The aim of this numerical experiment is to find, among 12 crystals of 5 elements, one whose formation energy is -0.60 eV/atom within 0.10 eV/atom. The formation energy is calculated with PBEsol in VASP, one candidate at a time. For each candidate, the volume per atom is already known from previous calculations, as the table shows.

\begin{tabular}{lr}
\hline
candidate & volume per atom (Å³) \\
\hline
Pd2PtIrSi2Ge2 (Pm) & 15.163 \\
Na4Zn4Sb2AsP (I4mm) & 21.480 \\
Al2Ga2SbAs2P (Ama2) & 23.544 \\
SrCaFeBiO6 (F-43m) & 13.104 \\
MgZn2CdSi2O8 (C2) & 11.989 \\
ZrHfTi2Si4Ge4 (P2) & 15.738 \\
BaSrHfTiO6 (I-4) & 13.082 \\
MgZnHg6Se2S6 (Cm) & 25.117 \\
KLaHfTiO6 (Pm) & 12.784 \\
Sr4Al3GaSi4H4 (P3m1) & 18.338 \\
SrZr2Nb2Pb2O12 (R-3m) & 13.936 \\
Sn2Pb2TeSeS2 (Pc) & 27.087 \\
\hline
\end{tabular}

In earlier results for crystals of 5 elements, those with a larger volume per atom have mostly shown a higher formation energy too, and the selection of candidates relies on this. The calculation for SrZr2Nb2Pb2O12, the first candidate, yields -2.72 eV/atom. This is too low, so the next candidate should have a larger volume per atom. We choose Al2Ga2SbAs2P, whose volume per atom is 23.544 Å³, and obtain -0.30 eV/atom. The straight line through the last two results hits the target near 22.353 Å³ in volume per atom. Of the crystals left, Na4Zn4Sb2AsP is nearest, with 21.480 Å³. It comes out at -0.32 eV/atom. The result is above the target, so we continue with Sr4Al3GaSi4H4, a candidate with a smaller volume per atom (18.338 Å³), and obtain -0.47 eV/atom. By a straight line through the last two results, the target lies near a volume per atom of 15.615 Å³. ZrHfTi2Si4Ge4 comes closest among the rest (15.738 Å³) and gives -0.57 eV/atom. With this value inside the tolerance, the crystal sought has been found, and the search ends after five runs.